The aim here is to find the biaxial strain in its plane that gives CoIrCl6 (single layer) a band gap of 2.176 eV within 0.004 eV. All calculations were done with HSE03 in VASP 6.6.1. I took the geometries from a prior relaxation with PBE. Only 0, +0.75, +1.5 and +2.25 % can be used as settings.

Starting at 0 %, I obtain 2.214 eV.

First run: an extreme setting, and the value is too high. There is nothing further out in that direction, so the search moves the other way. +1.5 % gives 2.175 eV.

That is close enough to the target of 2.176 eV, and no further runs were needed.